The elastic constant C12 of 14 crystals of three elements is calculated one by one with PET-MAD-S 1.6 in UPET until one comes to 91 GPa within 5 GPa.

Earlier calculations provide the mean nearest-neighbour distance for all candidates, as shown here.

```
candidate          mean nearest-neighbour distance (Å)
Y4GaN5 (R3m)                                    2.1716
LiHg2Bi (Heusler)                               3.1851
HfSi5N8 (I-4)                                   1.7536
In6Au2Sn (P-3m1)                                2.8742
HgGeBi2 (P3m1)                                  2.7940
BaAlGe (P-6m2)                                  2.8783
ZrAuPb2 (P4/nmm)                                3.0477
SiSn2C5 (P3m1)                                  1.7637
ZnPtSn2 (P-3m1)                                 2.6675
Ca6As3P (R-3m)                                  2.9157
Hf4CN2 (I4/mmm)                                 2.2439
CuAgCl2 (P4/mmm)                                2.6736
Ru4SiSn3 (R3)                                   2.5076
ScAlAs2 (P-4m2)                                 2.5209
```

In earlier results for crystals of three elements, those whose mean nearest-neighbour distance is larger mostly have a lower elastic constant C12. The selection follows this rule, restricted to crystals of three elements.

The first candidate is LiHg2Bi, with an elastic constant C12 of 39 GPa. The next candidate, HgGeBi2, has a smaller mean nearest-neighbour distance of 2.7940 Å and gives 41 GPa. This is too low, so a crystal with a smaller mean nearest-neighbour distance is next: ScAlAs2, with 2.5209 Å. It gives 31 GPa. The result for ScAlAs2 moved away from the target, against the rule of thumb, so the mean nearest-neighbour distance is not all that counts. The search continues. The next candidate, Y4GaN5, has a smaller mean nearest-neighbour distance of 2.1716 Å and gives 93 GPa. This crystal is the one that was looked for. No further candidates are checked.